### Finding the biaxial strain in its plane that gives NbSe2 (single layer) a set density of states near the Fermi level

The task is to set the biaxial strain in its plane so that the density of states near the Fermi level of NbSe2 (single layer) is 0.857 states/eV per atom, give or take 0.004 states/eV per atom. We use r2SCAN calculations in GPAW. The runs are limited to -1.5, -0.75, 0, +0.75 and +1.5 %.

We begin with a run at +0.75 %. It gives 0.917 states/eV per atom. The value is too high. With only one run, we do not know which direction helps. We try +1.5 % next and get 0.941 states/eV per atom. The result moved away from the target. We turn around and run at −0.75 %. It gives 0.876 states/eV per atom. A linear estimate from the last two runs gives about −1.41 %. The closest setting we have is −1.5 %. The run there gives 0.860 states/eV per atom. That is close enough to the target of 0.857 states/eV per atom. The search stops here.